At which share of Bi replaced by Sb does the lattice parameter c of Ba2ZnBi2 (Ibam) come to 7.13 Å, within 0.01 Å? Calculations with PBE, run in VASP 6.6.1, are used to answer this. Runs are restricted to the settings 0, 25, 50, 75 and 100 %.

First, 25 % is tried, giving 7.17 Å. The value is too high, and the direction to go is not yet clear. A second run at 50 % gives 7.13 Å. The target is reached within the tolerance, and the search is stopped.